**On the biaxial strain in the (10-10) plane required for a given density of Ge (P6_3/mmc)**

The question considered here is which biaxial strain in the (10-10) plane gives Ge (P6_3/mmc) a density of 4.942 g/cm³, to within 0.010 g/cm³. It is answered with PET-OMat-S calculations carried out in UPET. The set of settings at which calculations were possible is limited to 0, +1.2, +2.4 and +3.6 %.

At 0 %, the initial run yields 5.033 g/cm³. The search has so far produced a value that is too high. As stretching a crystal usually lowers its density, the next run is made at +1.2 %, which returns 4.938 g/cm³. Since this agrees with the target of 4.942 g/cm³ to within the tolerance, the search concludes after two runs.